Task: find which of 10 crystals of space group I-4m2 that contain phosphorus has a volume per atom of 20.33 Å³, within 0.30 Å³. The volume per atom is calculated for one candidate at a time, with PET-OMAD-S in UPET.

For every candidate, the mean atomic mass is known in advance. It is given below.

```
candidate   mean atomic mass (u)
In3P2N                        70
Al2BP3                        26
Al2Ga3P5                      42
GaB2P3                        31
In2BAsP2                      63
Ga2InB2P5                     43
In5Sb2P3                      91
Al5SbAs2P2                    47
GaSb2AsP2                     75
AlIn6P7                       67
```

Earlier results on crystals of space group I-4m2 that contain phosphorus are used here. In that group, the volume per atom is mostly larger where the mean atomic mass is higher.

Start: In3P2N, with a volume per atom of 21.69 Å³. Above target. Next candidate: In2BAsP2, whose mean atomic mass is lower at 63 u. Result: 20.75 Å³. Too high. Next is a crystal with a lower mean atomic mass: Al5SbAs2P2, at 47 u. It gives 22.96 Å³. For Al5SbAs2P2 the result moved away from the target. The mean atomic mass is a rough guide only. We continue. Since the result lies above the target, the next candidate should have a lower mean atomic mass. The choice is Al2Ga3P5 (42 u), giving 20.25 Å³. That matches the target of 20.33 Å³. This is the crystal sought.